## Searching crystals that contain scandium for a wanted band gap

This search covers 15 crystals that contain scandium. The goal is a band gap of 2.69 eV, within 0.10 eV. Candidates are calculated one at a time with PBE in FLEUR. The following table gives the known mean atomic mass of every candidate.

\begin{tabular}{lrr}
\hline
candidate & structure & mean atomic mass (u) \\
\hline
LuSc2N3 & Immm & 51 \\
ScInN2 & C2/c & 47 \\
LaScCo2Te2 & P-4m2 & 93 \\
ScPt & CsCl type & 120 \\
ScTaFe3Pt3 & P-4m2 & 122 \\
YScAlN3 & Pmmm & 34 \\
LaSc2AlN4 & P2/m & 39 \\
Sc4ZrTi2O12 & R-3 & 29 \\
RbScCdN2 & P-4m2 & 54 \\
YSc6InN8 & Cmmm & 37 \\
Sc3AlSi & Pm-3m & 38 \\
ScAl3N4 & Pmm2 & 23 \\
ScCo3P2 & P6/mmm & 47 \\
ScAlO3 & R-3c & 24 \\
Sc5InN6 & P2/m & 35 \\
\hline
\end{tabular}

Among crystals that contain scandium, a higher mean atomic mass mostly goes with a smaller band gap. This is known from earlier results. It guides the choice of candidates. The first candidate is ScPt. Its band gap comes out as 0.00 eV. Too low. We move to a lower mean atomic mass and choose LuSc2N3 (51 u). The result is 0.00 eV. The last result is too low. We therefore try ScAl3N4, whose mean atomic mass of 23 u is lower. This gives 2.65 eV. This crystal meets the tolerance. The search ends after three runs.